Our task is to find a crystal. It should have a density of 9.550 g/cm³, within 0.200 g/cm³. The candidates are 11 crystals of space group Immm, and we calculate them one by one with PET-OMat-S in UPET. Before starting, look at the mean atomic mass. The table gives it for all candidates.

```
candidate,mean atomic mass (u)
Ti3Mo2N5,41
HfSn3O8,55
Li2PdO2,30
GaIn2As2P,80
HfTi2N3,53
Hf2TaC3,96
NiRu2,87
SrY2CoO5,45
HfTa2V2C5,70
Y2TaNbO8,48
NiCuPd2Sn2,95
```

For crystals of space group Immm, a higher mean atomic mass mostly goes with a higher density. Earlier results show this. It helps us pick the next candidate.

1. Let us begin with Y2TaNbO8. Its density is 5.901 g/cm³.
2. The result is below what we want. We turn to GaIn2As2P, which has a higher mean atomic mass of 80 u. Its calculation gives 6.149 g/cm³.
3. This falls short of the target. Next we look for a higher mean atomic mass. We take NiCuPd2Sn2, whose mean atomic mass is 95 u. It yields 9.452 g/cm³.

So this crystal matches the target of 9.550 g/cm³. We can stop the search now.